Screening of crystals that contain platinum by Debye temperature

Which of 13 crystals that contain platinum has a Debye temperature of 204 K, within 4 K? The Debye temperature is calculated with EAM in LAMMPS for one candidate at a time.

The table below lists the volume per atom of every candidate, taken from earlier calculations.

```
candidate           volume per atom (Å³)
CoNi6Pt (P4/mmm)                  11.171
Al4NiPt (I422)                    16.078
Ni4PdPt2 (R3m)                    12.809
CuAg6Pt7 (Amm2)                   15.411
Co2Ni2PdPt3 (Amm2)                12.800
FeCo5Pt6 (Cmmm)                   12.864
AgAu2Pt3 (C2)                     15.620
FeCoPt2 (I-4m2)                   12.829
Fe2Ni4PdPt (Amm2)                 11.909
Cu5Pt (P-3m1)                     12.178
Co2NiPt (R3m)                     12.000
Co2Ni4Pt3 (C2/m)                  11.945
FeCo2Pt (P4/mmm)                  11.871
```

Among crystals that contain platinum, a larger volume per atom mostly goes with a smaller value of Debye temperature, according to earlier results. The search makes use of this.

For FeCo2Pt, the first candidate, the calculation gives 285 K. The result lies above the target. The search therefore moves to CuAg6Pt7, whose volume per atom is larger at 15.411 Å³, and obtains 235 K. Because the result is too high, Al4NiPt is calculated next. Its volume per atom of 16.078 Å³ is larger, and it yields 149 K. A linear estimate from the last two results puts the target near a volume per atom of 15.651 Å³. The nearest remaining candidate is AgAu2Pt3 (15.620 Å³), which yields 204 K. The crystal therefore meets the requirement, and no further candidate is examined.